**CuScO2 (R-3m): setting the mean nearest-neighbour distance by means of the share of Sc replaced by In**

Which share of Sc replaced by In brings the mean nearest-neighbour distance of CuScO2 (R-3m) to 1.8991 Å, within 0.0010 Å, was established by successive PBEsol calculations with VASP 6.6.1. Calculations are available only at 0, 33.3, 66.7 and 100 %, so the search is confined to these settings.

The search begins at 66.7 %, where the value is 1.9070 Å. To learn how the value responds, a second run at 0 % follows the first, too high, result. It gives 1.8905 Å.

A straight line through the last two results reaches the target at about 35 %. The nearest available setting is 33.3 %, which gives 1.8990 Å. This is close enough to the target of 1.8991 Å, and the search ended after three runs.